The target is a mean nearest-neighbour distance of 1.9216 Å for GaAlN2 (P3m1), with a tolerance of 0.0010 Å. The setting varied is the biaxial strain in the (11-20) plane. Each run uses PBE+D3 in VASP. Calculations are available only at -1, 0, +1 and +2 %.

Run 1 is at 0 % and gives 1.9121 Å. A result that is too low calls for a change of setting. The change is chosen because stretching a crystal usually moves its atoms apart. +1 % is taken next. It yields 1.9213 Å. This value is close enough to the target. The search is complete.